Which of 11 crystals that contain calcium has a Young's modulus of 233.1 GPa, within 9.0 GPa? The Young's modulus is calculated with PBE in VASP 6.6.1, one candidate at a time.

The following table gives each candidate with its formation energy, taken from earlier calculations.

```
candidate            formation energy (eV/atom)
Cs5Ca2As3 (I4/mmm)                       −0.526
BaCaHf2O6 (P4/mmm)                       −3.317
Ca2ZnCdSe4 (P4/mmm)                      −1.162
Ca6SbPCl6 (P4/mmm)                       −1.956
CaV2O6 (Fm-3m)                           −2.412
CaTiTeO2 (P4/mmm)                        −1.934
CaMgRh4O8 (F-43m)                        −1.337
CaTiSO2 (P4/mmm)                         −2.465
Ca2SeS (P-6m2)                           −1.956
CaSb2O6 (Fm-3m)                          −1.622
CaTiSeO2 (P4/mmm)                        −2.309
```

Earlier results for crystals that contain calcium show that those with a higher formation energy mostly have a lower Young's modulus. This trend guides the choice of candidates. The search begins with Ca2ZnCdSe4. Its Young's modulus is 71.6 GPa. Below the target, the search moves to a lower formation energy and takes CaTiSO2 (−2.465 eV/atom). This gives 180.0 GPa. A linear estimate from the last two results places the target near a formation energy of −3.103 eV/atom. The closest remaining candidate is BaCaHf2O6, at −3.317 eV/atom, with 230.5 GPa. This crystal meets the target of 233.1 GPa within the tolerance, and the search stops.